Finding a crystal with the required defect formation energy among point defects in crystals that contain bismuth

Find which of 8 point defects in crystals that contain bismuth has a defect formation energy within 0.05 eV of 1.65 eV. Each candidate is calculated in turn, using PET-OMAD-S+D3(BJ) in UPET 0.3.1.

The candidates and their outward shifts of the neighbours, as found in earlier calculations, are given in the table.

| candidate | crystal structure | defect | mean outward shift of neighbours (Å) |
|---|---|---|---|
| SnBiSbTe4 | – | Te vacancy (next to 3 Sb and 3 Sn), sheet, cell of 27 atoms | −0.3 |
| PbBi4Te7 | P-3m1 | Te vacancy (site 3 of 4), cell of 35 atoms | −0.3 |
| BiSb3Te4S2 | R3m | Bi-on-Te antisite (site 3 of 4), cell of 30 atoms | 0.0 |
| BiSb3Te5Se | – | Te vacancy (site 2 of 5), sheet, cell of 19 atoms | −0.3 |
| Bi3Te2Se | P3m1 | Se-on-Te antisite (site 4 of 4), cell of 36 atoms | −0.1 |
| BiSb3Te6 | R3m | Te vacancy (site 6 of 6), cell of 29 atoms | −0.2 |
| BiSbTe2Se | R3m | Sb-on-Se antisite, cell of 35 atoms | 0.0 |
| Bi6TeSe5 | P3m1 | Se vacancy (site 2 of 5), cell of 35 atoms | −0.3 |

Earlier results suggest that, for point defects in crystals that contain bismuth, a larger outward shift of the neighbours usually comes with a lower defect formation energy, so we choose accordingly.

First, the Se-on-Te antisite in Bi3Te2Se: −0.26 eV.

The result is too low, so a crystal with a smaller outward shift of the neighbours comes next: the Te vacancy in PbBi4Te7, with an outward shift of the neighbours of −0.3 Å. It gives 1.61 eV.

That matches the target within the tolerance, and the search is complete after two runs.